The study searches 12 crystals that contain sodium for one with a transverse speed of sound of 3.39 km/s, within 0.10 km/s. We compute the transverse speed of sound for one candidate after another, using PBEsol in VASP 6.6.1. For every candidate, we know the mean atomic mass in advance, as the table shows.

```
candidate   structure  mean atomic mass (u)
NaCaP           P-62m                    31
Na3In2CoO6       C2/m                    38
NaTi2BiO6       Fm-3m                    42
BaNaP           P-62m                    64
NaInO          P4/mmm                    51
NaSbTe2          R-3m                   100
NaCu3S2          C2/m                    46
NaGaSe2         I-42d                    63
KNa7Se4         P-43m                    43
NaHg2          P6/mmm                   141
KNaTaNbO6        Pmmm                    43
Rb3NaF4         Pm-3m                    44
```

Earlier work on crystals that contain sodium shows the transverse speed of sound mostly falling as the mean atomic mass rises, so candidates with a higher mean atomic mass are expected to have a lower transverse speed of sound. We begin with NaCu3S2, which gives 1.90 km/s. The value falls short, so we move to NaCaP, with a lower mean atomic mass of 31 u. It returns 3.77 km/s. A linear estimate from the last two results suggests a mean atomic mass of about 34 u. Among those left, Na3In2CoO6 is closest with 38 u. Its result is 3.36 km/s. With this result the search finds its crystal and stops after three runs.